The target was a maximum zone-centre phonon frequency without LO shift of 780.2 cm⁻¹, within 20.0 cm⁻¹. The candidates were 12 crystals of space group I4/m. I calculated one at a time, with MACE-MPA-0 in MACE 0.3.16.

The table lists the mean nearest-neighbour distance of every candidate. These values come from earlier calculations.

```
candidate  mean nearest-neighbour distance (Å)
Sr2NbSbO6                                 2.17
ZnCd4O5                                   2.25
Lu2TiAlO6                                 1.96
Zr5CN4                                    2.29
La2SnPbS6                                 2.63
Sr2NbAlO6                                 2.09
Cu4TeSe5                                  2.58
ZrW4N5                                    2.12
Ti5CN4                                    2.11
NbSnPb2O6                                 2.18
Ca2NbSnO6                                 2.14
Y2ScTiO6                                  2.06
```

Earlier results help here. For crystals of space group I4/m, those with a larger mean nearest-neighbour distance mostly show a lower maximum zone-centre phonon frequency without LO shift. So the mean nearest-neighbour distance guides the search.

First up was Sr2NbSbO6. The result was 690.0 cm⁻¹. Too low. Next was Y2ScTiO6, with a smaller mean nearest-neighbour distance of 2.06 Å. The result was 694.3 cm⁻¹. That is too low, so I picked a crystal with a smaller mean nearest-neighbour distance: Lu2TiAlO6, at 1.96 Å. It gave 764.6 cm⁻¹. This one fits, so I stopped here.